# AlGa4In3As8 (Pm): formation energy controlled by share of In replaced by Sc

At what share of In replaced by Sc does AlGa4In3As8 (Pm) have a formation energy of -0.446 eV/atom, within 0.010 eV/atom? Calculations with PBEsol in GPAW 26.7.0 answer this. Runs exist for 0, 33.3, 66.7 and 100 % only.

The first run, at 33.3 %, gives -0.317 eV/atom. Since one run cannot show the direction, a second is made at 66.7 % after this high value. It returns -0.377 eV/atom.

The direction was right but the step too small. At 100 %, further on, the result is -0.448 eV/atom. The search is complete after three runs, since the result lies within the tolerance.